# Dependence of the density of Cd2HgTe2Se (P3m1) on biaxial strain in the (0001) plane

Calculations with PET-MAD-S 1.6 in UPET are used to find the biaxial strain in the (0001) plane at which Cd2HgTe2Se (P3m1) attains a density of 6.26 g/cm³, to within 0.01 g/cm³. Calculations are available only at the settings -0.75, 0, +0.75 and +1.5 %.

Starting at 0 %, the calculation returns 6.32 g/cm³. It is known that stretching a crystal usually lowers its density. As the result so far is too high, the search moves to +1.5 %, where the value is 6.21 g/cm³. Following a straight line through the two latest results leads to about +0.82 %. The nearest setting, +0.75 %, produces 6.26 g/cm³. This value lies within the tolerance of the target, so the search stops here.